A target Debye temperature among crystals that contain carbon

The aim is to find, among 14 crystals that contain carbon, a crystal whose Debye temperature comes to 250 K within 20 K. The Debye temperature of one candidate at a time is calculated with r2SCAN in the unnamed plane-wave code. Earlier calculations supply the volume per atom of the candidates, and the table below gathers these values.

```
candidate  structure  volume per atom (Å³)
Zr2Mo2CN       I-4m2                  14.4
LaRuC         P4/nmm                  19.7
MoSiC2          P3m1                  11.5
TaMoC2         P-6m2                  10.9
Ti3SiC2     P6_3/mmc                  12.0
SnC7           P-43m                   8.1
Nb4CN3        P4/mmm                  10.9
Nb3AlC2     P6_3/mmc                  13.4
HfTa2C3       I4/mmm                  11.5
Si7Ge4C           Cm                  19.1
HfWC            P3m1                  14.0
MgSn3C4N8       R-3m                  14.7
Mo2GeC         P-6m2                  12.9
W2SiC         P4/mmm                  13.0
```

In earlier results for crystals that contain carbon, a lower Debye temperature mostly appears together with a larger volume per atom, and the search used this relation to decide which candidates to calculate.

For Zr2Mo2CN, the first crystal tried, the result is 422 K. Being above the target, this calls for a larger volume per atom. The next candidate is therefore Si7Ge4C, whose volume per atom of 19.1 Å³ leads to 528 K. The result for Si7Ge4C moved away from the target, against the rule of thumb, which shows that the volume per atom is not all that matters. The search continues from here. Being above the target, this calls for a larger volume per atom. The next candidate is therefore LaRuC, whose volume per atom of 19.7 Å³ leads to 256 K. With this the search ended, since this crystal meets the target of 250 K, after three runs in total.